Using optB88-vdW in CP2K, we determine the share of I replaced by Br at which RbI (rock salt) attains a lattice parameter a of 7.149 Å, to within 0.020 Å. We compute this quantity only at 0, 25, 50, 75 and 100 %.

The search begins at 25 %, which yields 7.245 Å.

The value exceeds the target. Since one run does not reveal the direction, we calculate a second point at 75 % and obtain 7.022 Å.

Drawing a straight line through the two latest results places the target at about 47 %. At the nearest setting, 50 %, we find 7.140 Å.

With this value inside the tolerance around the target of 7.149 Å, the search concludes.